To locate the volume per atom that brings the pressure of Ru (bcc) to -8.1 GPa (tolerance 2.0 GPa), we carried out a series of RPBE calculations with the unnamed plane-wave code. Calculations are available only at the following settings: 13.317, 13.897, 14.476 and 15.055 Å³.

At 14.476 Å³, the calculation gives 0.0 GPa.

It is known that a smaller volume means a higher pressure. As the value so far was too high, the search moved to 15.055 Å³, where the result was -9.2 GPa.

This lies within the tolerance of the target value, and the search therefore stops here.

The exact target of -8.1 GPa corresponds, by interpolation between the runs, to about 14.986 Å³.